## Selecting a crystal from crystals of three elements by its band gap

This search looks among 8 crystals of three elements for one whose band gap is 3.0 eV within 0.1 eV, calculating candidates one by one with HSE06@PBE in GPAW 26.7.0. The crystal structures used here had been relaxed beforehand with a different method, LDA.

The candidates and their known mean atomic mass are listed below.

| candidate | structure | mean atomic mass (u) |
|---|---|---|
| Pb4ICl7 | Pm | 100 |
| SnSiO4 | I4_1md | 35 |
| Sr3CaO8 | R-3 | 36 |
| Sr3Te2O9 | R-3c | 47 |
| MgSiO3 | Pnma | 20 |
| SrMgO2 | R-3m | 36 |
| Cd4Te3Se | P-43m | 114 |
| Cd2HgF6 | Immm | 60 |

Earlier results for crystals of three elements show that those with a higher mean atomic mass mostly have a smaller band gap, and this guided the choice of candidates. The first candidate is MgSiO3, whose band gap comes out as 8.2 eV. The value exceeds the target, so the next candidate has a higher mean atomic mass. This is Cd4Te3Se, with 114 u, and it gives 1.4 eV. The straight line through the last two points reaches the target at a mean atomic mass near 92 u, and Pb4ICl7, whose mean atomic mass of 100 u is closest among those left, yields 3.9 eV. The guiding rule, applied to the results gathered so far, narrows the mean atomic mass of the wanted crystal to the range from 100 u to 114 u. None of the candidates left to try falls within it, so the screening stops short of its aim, the nearest value being the 3.9 eV found for Pb4ICl7.